Finding the pressure that gives WSnSe2S2 (P2/m) a desired density

For WSnSe2S2 (P2/m), the pressure is sought at which its density comes to 7.034 g/cm³, within 0.030 g/cm³, by means of rev-vdW-DF2 calculations performed with VASP. Calculations are available only at 0, 1, 2 and 4 GPa, so the answer can be given only in terms of these settings.

The first setting tried is 0 GPa, which gives 6.455 g/cm³. The present value is too low. Given that pressure raises the density, the appropriate step is towards 1 GPa, and the run at that setting returned 6.637 g/cm³. A linear estimate from the two latest runs gives about 3.2 GPa for the target, and the nearest available setting, 4 GPa, produces 7.034 g/cm³. With this value inside the tolerance, the search is complete, having taken three runs in total.

The complete sequence of runs set out above is given in the table below, from the first calculation to the last.

```
pressure (GPa)  density (g/cm³)
0                         6.455
1                         6.637
4                         7.034
```